# Which of the crystals that contain oxygen reaches the wanted elastic constant C11?

We calculate the elastic constant C11 of 10 crystals that contain oxygen one by one with GFN1-xTB in tblite 0.8.0 until one reaches 223.4 GPa within 4.0 GPa.

Earlier calculations provide the volume per atom of each candidate, listed below.

```
candidate	volume per atom (Å³)
RuO2 (Pa-3)	9.716
RuO2 (rutile)	10.551
MgGa4CdO8 (R3m)	11.355
VGa3O7 (R3m)	11.880
YAl2Ga5O12 (R3)	10.465
Ga3InO6 (R3)	11.062
MgGa4CdO8 (F-43m)	11.580
MgZnGa4O8 (F-43m)	11.329
ScGa3O6 (R3)	10.076
Ga6BiPO14 (R3m)	12.496
```

The search relies on earlier results for crystals that contain oxygen, in which a larger volume per atom mostly comes with a lower elastic constant C11. We start with Ga6BiPO14, which gives 156.8 GPa. The last value lies below the target, so the next candidate needs a smaller volume per atom. We choose MgGa4CdO8 (R3m) (11.355 Å³), which gives 161.4 GPa. Too low. We therefore turn to YAl2Ga5O12, whose volume per atom is smaller at 10.465 Å³, and obtain 196.0 GPa. The linear estimate through the last two points is a volume per atom of 9.760 Å³. The nearest candidate still open is RuO2 (Pa-3), with 9.716 Å³. The result is 281.4 GPa. By linear estimate from the last two results, the target lies near a volume per atom of 10.225 Å³. The closest remaining candidate, ScGa3O6 at 10.076 Å³, gives 224.1 GPa. This crystal meets the criterion, and the search closes.